At what biaxial strain in the (0001) plane does the volume per atom of NbN (NiAs type) reach 10.241 Å³, within 0.040 Å³? We answer this with PBEsol calculations in VASP. The calculations can be done at -2.4, -1.2, 0, +1.2 and +2.4 %. No other settings are available.

The first run, at 0 %, gives 10.424 Å³. With the value too high, we look to what we know: stretching a crystal usually gives it more volume. This points to -2.4 %, which gives 10.062 Å³. From the last two runs, a linear estimate puts the target at about -1.2 %. We take -1.2 %, the closest available. It gives 10.242 Å³. Good, that is within the tolerance. No more runs are needed.